For AlGaInP3 (P3m1), we look for the strain along [1-100] under uniaxial stress at which the volume per atom comes to 22.664 Å³, within 0.010 Å³. Each run is a calculation with PBE in ABINIT 10.8.3. Calculations are available only at the following settings: -2.25, -1.5, -0.75 and 0 %.

At −2.25 %, the first calculation gives 22.404 Å³.

The value so far is too low. Since stretching a crystal usually gives it more volume, the next setting should lie on the side this indicates, so we try −0.75 %. It gives 22.578 Å³.

A straight line through the last two runs reaches the target at about −0.01 %. The nearest available setting is 0 %, which gives 22.663 Å³.

That is close enough to 22.664 Å³, and the search stops after three runs.